## Which of the crystals that contain nitrogen reaches the wanted Young's modulus

The question here is which of 11 crystals that contain nitrogen has a Young's modulus of 68.45 GPa, within 8.00 GPa. The Young's modulus is calculated for one candidate at a time with PBEsol in VASP. For each candidate, the formation energy is known from previous calculations. The values are as follows.

```
candidate  structure  formation energy (eV/atom)
Zr3InN4        Pm-3m                       −1.32
GaInN2        Pmn2_1                       −0.28
Al2GaAsN2       P3m1                       −0.67
YScInN3         C2/m                       −1.23
Y2GaN3        I4/mmm                       −1.17
Nb2AlN          R-3m                       −0.72
Ge2SiN4       spinel                       −0.41
AlGa2PN2       I-4m2                       −0.64
Hf4CN           Cmmm                       −1.05
In4SbN3        P-43m                        0.28
AsP2N5            Cm                       −0.09
```

The choice is guided by earlier results for crystals that contain nitrogen, where the Young's modulus is mostly lower when the formation energy is higher.

The first calculation, for AlGa2PN2, yields 196.89 GPa. With the last result too high, AsP2N5 is chosen next for its higher formation energy of −0.09 eV/atom. Its calculation gives 214.26 GPa. For AsP2N5 the value moved away from the target, which the rule of thumb did not predict. The formation energy therefore does not decide the outcome alone, and the search continues. Since the result lies above the target, a crystal with a higher formation energy is taken next: In4SbN3, at 0.28 eV/atom, which gives 66.32 GPa. The result matches the target of 68.45 GPa within the tolerance, so the search stops with this crystal.